**Finding the biaxial strain in the (001) plane that gives Li2GePbS4 (I-4) a chosen effective electron mass**

Calculations with PBEsol in VASP 6.6.1 seek the biaxial strain in the (001) plane at which the effective electron mass of Li2GePbS4 (I-4) equals 0.822 mₑ, within 0.005 mₑ. The possible settings are -3, -2, -1 and 0 %. Values between them were not calculated.

The first run is made at 0 %. The result is 0.921 mₑ. A result that is too high at an extreme setting leaves settings on one side only. The search therefore continued with -2 %. This run gave 0.856 mₑ.

The last two runs define a straight line. It meets the target at about -3.0 %. The next run is at -3 %, the nearest setting. The result is 0.819 mₑ. This is close enough to the target. The search took three runs in all.